Finding the biaxial strain in the (001) plane at which La3InN (Pm-3m) reaches a wanted mean nearest-neighbour distance

We look for the biaxial strain in the (001) plane at which La3InN (Pm-3m) has a mean nearest-neighbour distance of 2.771 Å (to within 0.002 Å), using PET-MAD-S 1.6 in UPET. Runs can be performed at -1.2, 0, +1.2 and +2.4 %, but not at any intermediate setting.

A first run at 0 % gives 2.765 Å. The result so far is too low. Since stretching a crystal usually moves its atoms apart, we move to +1.2 %, which gives 2.771 Å. This lies within the tolerance, which completes the search.